At what biaxial strain in the (001) plane does the density of PdH (rock salt) come to 10.274 g/cm³, within a tolerance of 0.004 g/cm³? Calculations with r2SCAN in VASP are used to find out. For this question the available runs cover -0.8, 0, +0.8 and +1.6 % only.

At -0.8 %, the starting point, the calculation yields 10.330 g/cm³. The value so far is too high, and since stretching a crystal usually lowers its density, the next setting to try is +0.8 %, which gives 10.275 g/cm³. With this the result falls inside the tolerance, so no further runs are needed.